### Selecting among crystals of space group I4/mmm by linear thermal expansion coefficient at 300 K

Using PBEsol in VASP 6.6.1, we calculate the linear thermal expansion coefficient at 300 K of 10 crystals of space group I4/mmm one by one until a value of 9.9 ×10⁻⁶/K, within 0.2 ×10⁻⁶/K, is found. The shear modulus of each candidate is known from earlier calculations and is listed below.

| candidate | shear modulus (GPa) |
|---|---|
| YRu2Ge2 | 62 |
| TaNi3 | 104 |
| CaRu2P2 | 91 |
| YAg2 | 33 |
| VNi3 | 113 |
| Hf2Cd | 46 |
| NbNi3 | 100 |
| V2In | 91 |
| Ti2Cd | 37 |
| SrCu2Ge2 | 45 |

Earlier results for crystals of space group I4/mmm link a higher shear modulus to a smaller linear thermal expansion coefficient at 300 K in most cases, and the candidates are chosen accordingly.

The calculation begins with V2In and yields 8.6 ×10⁻⁶/K. The value is too low. We therefore turn to YRu2Ge2, whose shear modulus is lower at 62 GPa, and obtain 7.8 ×10⁻⁶/K. Against the rule of thumb, YRu2Ge2 leads away from the target, indicating that the shear modulus alone does not decide the result. We continue the search. To raise the result, we select Ti2Cd, with a lower shear modulus of 37 GPa. Its value is 10.0 ×10⁻⁶/K. The search is thus complete after three runs, with this crystal as the result.